Finding a match for a specified volume per atom among crystals of space group P4/mmm

We searched among 15 crystals of space group P4/mmm for one with a volume per atom of 19.1 Å³, within 0.8 Å³, calculating the volume per atom with PBEsol in GPAW for one candidate at a time. As a guide to the search, the table below lists the mean atomic mass of each candidate, which is already known.

<table>
<tr><th>candidate</th><th>mean atomic mass (u)</th></tr>
<tr><td>Cd3PtTeSe3</td><td>112.10</td></tr>
<tr><td>Sr2NbSnO6</td><td>48.29</td></tr>
<tr><td>TiAlCo2</td><td>48.18</td></tr>
<tr><td>MnCo7</td><td>58.43</td></tr>
<tr><td>La2Ga8Co</td><td>81.32</td></tr>
<tr><td>Hf2VCo</td><td>116.71</td></tr>
<tr><td>RbLaSn2S6</td><td>65.42</td></tr>
<tr><td>Mg2TiSnO6</td><td>31.12</td></tr>
<tr><td>ScSb2S4I</td><td>67.95</td></tr>
<tr><td>NbCo2Cu</td><td>68.58</td></tr>
<tr><td>TaNbN2</td><td>75.47</td></tr>
<tr><td>Co7Cu</td><td>59.51</td></tr>
<tr><td>CaSnTe2</td><td>103.50</td></tr>
<tr><td>TaIn3</td><td>131.35</td></tr>
<tr><td>Cs2LiInI6</td><td>114.90</td></tr>
</table>

Earlier results for crystals of space group P4/mmm show that those with a higher mean atomic mass mostly also have a larger volume per atom, and this trend guided the choice among the candidates.

The initial calculation, for MnCo7, gives 10.4 Å³. This is below the target, so we turned to a crystal with a higher mean atomic mass, namely TaNbN2 (75.47 u), which gives 10.5 Å³. The value falls short of the target, and we therefore selected CaSnTe2, whose mean atomic mass of 103.50 u is higher. Its calculation gives 31.3 Å³. Going by a linear estimate through the last two results, the target lies at a mean atomic mass near 87.06 u. Among the remaining crystals, La2Ga8Co is closest with 81.32 u, and it gives 19.2 Å³. The crystal thus meets the target of 19.1 Å³ within the tolerance and is the one the search was aimed at.